The target is a mean nearest-neighbour distance of 2.3363 Å for ZnS (P6_3mc), with a tolerance of 0.0010 Å. The setting varied is the biaxial strain in the (0001) plane. Each run uses Stillinger-Weber in LAMMPS. Calculations could be carried out at -2.25, -1.5, -0.75 and 0 % and at no other settings.

The first run, at 0 %, gives 2.3408 Å.

The result so far is too high. It is known that stretching a crystal usually moves its atoms apart. The next run therefore uses -0.75 %. It gives 2.3337 Å. The search ends without a match. The target of 2.3363 Å lies between the results for -0.75 % and 0 %. Neither result is within the tolerance. The best available setting is -0.75 %, which gives 2.3337 Å. Linear interpolation places the target near -0.48 %.